Crystals that contain tellurium screened for band gap

Which of 15 crystals that contain tellurium has a band gap of 0.57 eV within 0.05 eV? Candidates are calculated one after the other with LDA in the unnamed code. Values of volume per atom for each candidate, from earlier calculations, are listed below.

```
candidate  structure  volume per atom (Å³)
MoTe2         P2_1/m                  24.1
TiTe2      CdI2 type                  24.6
PbTe       rock salt                  32.5
HgTe          P3_121                  28.6
MgTe       NiAs type                  25.0
BaTe       rock salt                  40.5
BaTe       CsCl type                  34.9
HgTe       rock salt                  26.3
BiTe       rock salt                  32.0
GaGeTe          R-3m                  26.5
GeSb2Te4       I-4m2                  30.1
HgTe          P3_221                  28.6
As2Te       I4_1/amd                  22.9
Mg3Te         I4/mmm                  22.7
SrTe       rock salt                  34.8
```

For crystals that contain tellurium, earlier results indicate that a larger volume per atom mostly goes with a larger band gap. The next candidate is chosen on this basis.

1. The search starts with GeSb2Te4, which gives 0.00 eV.
2. Below target. Next is BaTe (CsCl type), with a larger volume per atom (34.9 Å³). Result: 0.53 eV.

This crystal is the one sought, and the search ends.